**Finding the biaxial strain in the (001) plane that gives Li2WO4 (spinel) a chosen volume per atom**

The question here is at which biaxial strain in the (001) plane the volume per atom of Li2WO4 (spinel) reaches 10.61 Å³, to within 0.02 Å³. We answer it with PBEsol calculations in VASP. The runs are restricted to -2.4, -1.2, 0, +1.2 and +2.4 %. No other settings can be used.

At 0 %, the first value obtained is 10.72 Å³. So far the result is too high, and we know that stretching a crystal usually gives it more volume. That points to -2.4 % as the next setting. It gives 10.50 Å³. From a straight line through the last two runs, the target should lie near -1.2 %. A run at -1.2 %, the nearest setting on offer, gives 10.61 Å³. The result lies within the tolerance, which ends the search after three runs.